The task is to find the biaxial strain in the (0001) plane for which the volume per atom of TaW2MoN4 (P-3m1) equals 9.849 Å³, allowing 0.020 Å³. Runs are done with PBEsol in VASP 6.6.1. Only -2.4, -1.6, -0.8 and 0 % can be run, and nothing else is available.

First run at 0 %: 10.082 Å³. As the value is too high and stretching a crystal usually gives it more volume, the search moves to -0.8 %. This gives 9.968 Å³. The last two runs, joined by a straight line, meet the target at roughly -1.64 %. Using -1.6 %, the nearest available, gives 9.854 Å³. That meets the target of 9.849 Å³ within tolerance. No further runs needed.